## Solution: choosing among crystals of space group Pnnm that contain boron by lattice parameter b

Out of 10 crystals of space group Pnnm that contain boron, we want the one with a lattice parameter b of 7.5072 Å, within 0.0800 Å. Calculations use MACE-MPA-0 in MACE and treat one candidate at a time. The mean atomic mass is already known for every candidate and is listed below.

```
candidate	mean atomic mass (u)
MgSi2B2	20
Mg3B2S6	26
CrB4	19
Mg3B2O6	17
MgB2C2	14
Mg3B2Se6	52
RuB4	29
MgGe2B2	38
MgBe2B2O6	15
FeB4	20
```

Previous results for crystals of space group Pnnm that contain boron indicate that the lattice parameter b is mostly larger when the mean atomic mass is higher. That helps us choose among the candidates.

Our first candidate, MgB2C2, gives 7.1443 Å.

The result is below target, so CrB4, with a higher mean atomic mass of 19 u, is next. It gives 5.4634 Å.

For CrB4 the rule of thumb fails, since its result lies further from the target. Other factors besides the mean atomic mass matter, and the search continues. With the value too low, the next choice is MgGe2B2, which has a higher mean atomic mass of 38 u and gives 7.4964 Å.

So this is the crystal we were looking for.